Finding the strain along [111] under uniaxial stress that gives CoSi2 (fluorite) a chosen volume per atom

The question is at which strain along [111] under uniaxial stress the volume per atom of CoSi2 (fluorite) reaches 12.88 Å³, within 0.01 Å³. Calculations with PBE in the unnamed plane-wave code answer it. Runs are available only at the following settings: 0, +1, +2 and +3 %.

Starting at 0 % gives a value of 12.83 Å³. The result up to now is too low. The relevant fact is that stretching a crystal usually gives it more volume. This points toward +1 %. At +1 % the value is 12.88 Å³. This lies within the tolerance, and the search ends.